## Finding a target electron affinity within films that contain germanium

Here 14 films that contain germanium are searched for an electron affinity of 4.26 eV, within 0.07 eV. PBE+D3(BJ) runs in VASP 6.6.1 take them one after another. Geometries were taken from PBE relaxations done before these calculations.

Known from earlier calculations, the band gap values of the candidates are as follows.

```
candidate,crystal structure,film,band gap (eV)
Al8SiGeC4(11-20),–,"7 Å, Ge at the surface",0.27
SnGeSiC(11-20),P3m1,7.5 Å,0.16
SiGeO4(001),P2_1,21.4 Å,2.54
SrCaGe(001),Pnma,18.4 Å,0.15
SiGe2C(11-20),P3m1,7.2 Å,0.21
ZnGeP2(110),I-42d,7.8 Å,0.72
Si2GeSn3(010),Imm2,"8.6 Å, H-capped",0.18
Ge5Sn5H4(110),–,"11 Å, H-capped, H at the surface",0.33
Ge2SnPb(11-20),P3m1,4.5 Å,0.37
Ge2N2O(110),Imm2,11.8 Å,1.69
GeO2(0001),P3_221,7.7 Å,2.62
Si3GeC2(100),Imm2,9.7 Å,0.55
GeSnO4(001),P2/c,5.1 Å,2.65
Si2Ge2SnC(010),Cm,7.4 Å,0.30
```

Earlier results for films that contain germanium show that a larger band gap mostly goes with a larger electron affinity. This guides the choice.

To begin, Ge5Sn5H4(110) was calculated. It gives 4.14 eV. To bring the value up, the next candidate has a larger band gap: Ge2SnPb(11-20) (0.37 eV). It returns 4.21 eV. Done in two runs: this crystal is the one that was looked for.